Finding the biaxial strain in the (100) plane at which AlGaO3 (Cm) reaches a chosen volume per atom

For AlGaO3 (Cm), the question is what biaxial strain in the (100) plane gives a volume per atom of 10.12 Å³, within 0.01 Å³. Runs at different settings were calculated in UPET 0.3.1 with PET-OMat-S+D3(BJ). No settings other than -2.25, -1.5, -0.75 and 0 % can be used in the calculations.

The search starts at -2.25 %, where the result is 9.90 Å³. Because stretching a crystal usually gives it more volume, and the value at this point is too low, it makes sense to move to -0.75 %. This run gave 10.05 Å³. A linear estimate from the last two runs gives about -0.05 %. The next run is therefore made at 0 %, the nearest available setting, and gives 10.12 Å³. The result is within the tolerance, so the search is complete after three runs.